Goal: find which of 9 crystals that contain barium has a minimum direct gap of 4.67 eV, within 0.05 eV. Candidates are calculated one at a time with r2SCANh in VASP. Relaxation of the structures was done earlier, with r2SCAN. Each candidate's mean atomic mass is known beforehand:

```
candidate   structure  mean atomic mass (u)
Ba2TiSnO6      P4/mmm                 53.72
Ba2Bi2O5       P2_1/c                 85.85
Ba2TiSnO6       Fm-3m                 53.72
Ba2CuAg3O4       C2/m                 72.58
BaO         rock salt                 76.66
BaZrTiSnO6       P4mm                 49.11
Ba2HfTiO6       Fm-3m                 59.70
BaTiSi3O9       P-6c2                 29.53
Ba2HfTiO6      P4/mmm                 59.70
```

Earlier results for crystals that contain barium show that those with a higher mean atomic mass mostly have a smaller minimum direct gap. This guides the choice.

The first candidate is Ba2HfTiO6 (Fm-3m), with a minimum direct gap of 3.72 eV. Too low. We move to a lower mean atomic mass and take BaTiSi3O9 (29.53 u), which gives 4.69 eV. The target of 4.67 eV is met, and the search ends with this crystal.